### Using the pressure to reach a given mean nearest-neighbour distance for Sr2ZrNbO6 (P4/mmm)

Using SevenNet with SevenNet-0, we search for the pressure at which the mean nearest-neighbour distance of Sr2ZrNbO6 (P4/mmm) equals 2.215 Å within 0.001 Å. Calculations can only be run at the following settings: 0, 2, 4 and 8 GPa.

A first run at 4 GPa yields 2.208 Å. Our value is too low. It is known that pressure usually brings the atoms closer together, so the search continues with 0 GPa. This gives 2.223 Å. A straight line through the last two runs reaches the target at about 2.1 GPa. The nearest available setting is 2 GPa, which gives 2.215 Å. This result is close enough to the target, so no further runs are needed.